Our target is a density of 6.105 g/cm³ for Cd4Te2SeS (Pm), within 0.020 g/cm³. We vary the pressure and calculate each setting with LDA in CP2K. Here the calculation accepts only a few settings, namely 0, 1, 2 and 4 GPa.

We begin at 0 GPa, which gives 5.714 g/cm³. So far the result is too low. We know that pressure raises the density. This points us to 2 GPa, and the run there gives 5.927 g/cm³.

If we draw a straight line through the last two results, it hits the target near 3.7 GPa. At 4 GPa, the nearest setting, we obtain 6.116 g/cm³. This is within the tolerance, so the search stops here.